## Matching a target mean nearest-neighbour distance of KTaO3 (cubic perovskite) through adjustment of the biaxial strain in the (001) plane

At which biaxial strain in the (001) plane does the mean nearest-neighbour distance of KTaO3 (cubic perovskite) come to 2.1975 Å, within a tolerance of 0.0030 Å? Calculations with PET-OMat-S, carried out in UPET, are used to answer this. Runs were possible at -2.4, -1.2, 0, +1.2 and +2.4 % only, and the discussion below is confined to these settings.

The search begins at 0 %, where the result is 2.1801 Å. At +2.4 %, the calculation gives 2.1976 Å. This setting was selected because the preceding value was too low and because stretching a crystal usually moves its atoms apart. With this result, the target of 2.1975 Å is met within the tolerance, and the search concludes after two runs. Between the runs, interpolation gives about +2.39 % as the setting at which the value would be exactly 2.1975 Å.